**Selecting crystals of space group C2/m that contain selenium by net spin moment per atom**

This entry searches 10 crystals of space group C2/m that contain selenium for a net spin moment per atom of 0.16 μB within 0.01 μB. Each candidate is calculated in turn with PBE+D3(BJ) in GPAW. Known density of states near the Fermi level of the candidates, from earlier calculations:

```
candidate   DOS within 0.2 eV of the Fermi level (states/eV per atom)
VPt2Se6                                                           0.5
VPtSe2S2                                                          0.4
VSn2Se4S2                                                         0.6
Ti2VSe4S2                                                         0.5
Zr2VSe4S2                                                         0.5
VSnSe4                                                            0.6
VSnSe2S2                                                          0.6
VPtSe4                                                            0.4
VPt2Te2Se4                                                        0.5
HfVSe4                                                            0.5
```

Among crystals of space group C2/m that contain selenium, a higher density of states near the Fermi level has mostly gone with a smaller net spin moment per atom in earlier results. The choice of the next candidate relies on this, within crystals of space group C2/m that contain selenium only.

The first candidate is VSn2Se4S2, with a net spin moment per atom of 0.12 μB. The next candidate, VPt2Se6, has a lower density of states near the Fermi level of 0.5 states/eV per atom and gives 0.16 μB. This crystal is the one that was looked for. No further candidates are checked.